The question addressed here is the biaxial strain in the (0001) plane needed for the density of Ga2In3Sb5 (R3m) to reach 5.944 g/cm³ within 0.010 g/cm³. It is answered by LDA calculations run in CP2K. Calculations are available only at -3, -2, -1 and 0 %.

At 0 %, the starting point, the value is 5.782 g/cm³. So far the value is too low. It is known that stretching a crystal usually lowers its density. The next run accordingly used -1 % and obtained 5.864 g/cm³. A straight line through the last two runs reaches the target at about -2.0 %. The nearest available setting is -2 %, which gives 5.950 g/cm³. This meets the target 5.944 g/cm³ within the tolerance, and no further run is needed.